We run GPAW 26.7.0 with r2SCAN on NbSi2C3 (P3m1) and change the biaxial strain in the (11-20) plane until the mean nearest-neighbour distance lands on 1.9153 Å, within 0.0020 Å. We can only run calculations at -3.6, -2.4, -1.2 and 0 %, so those are the settings we have to work with.

Our first try is at 0 %, and it comes out at 1.9330 Å.

Right now we are too high. Here the physics helps: stretching a crystal usually moves its atoms apart. That points us to -1.2 %, which gives 1.9165 Å. We now hit 1.9153 Å within the tolerance, which finishes the search after two runs.